# Identifying which of the films that contain sodium meets a set minimum direct gap

This search looked for a crystal among 8 films that contain sodium whose minimum direct gap was 3.601 eV to within 0.100 eV. Each candidate was calculated separately with r2SCAN in VASP. Values of mean nearest-neighbour distance for each candidate, taken from earlier calculations, were as follows.

| candidate | crystal structure | film | mean nearest-neighbour distance (Å) |
|---|---|---|---|
| NaCNO(11-20) | R3m | 5.2 Å | 1.473 |
| Na2SeO4(010) | Fddd | 10.4 Å | 1.837 |
| Na2PdC2(11-20) | P-3m1 | 4.5 Å | 1.871 |
| NaBiF6(001) | Fm-3m | 13.0 Å | 2.034 |
| Na3Bi(0001) | P6_3/mmc | 4.8 Å | 3.087 |
| NaBrO3(001) | P2_13 | 13.3 Å | 1.805 |
| Cs2NaInCl6(110) | Fm-3m | 7.4 Å | 2.742 |
| NaMoO3F(010) | P2_1/m | 3.7 Å | 1.866 |

In earlier results for films that contain sodium, a smaller minimum direct gap was mostly found where the mean nearest-neighbour distance was larger. This trend guided the search. The search began with NaCNO(11-20), whose minimum direct gap came out as 5.054 eV. The result was above the target, so the next candidate had a larger mean nearest-neighbour distance. This was NaBiF6(001) (2.034 Å), which gave 3.643 eV. The candidate NaBiF6(001) gave 3.643 eV, which met the target, and the search stopped after two runs.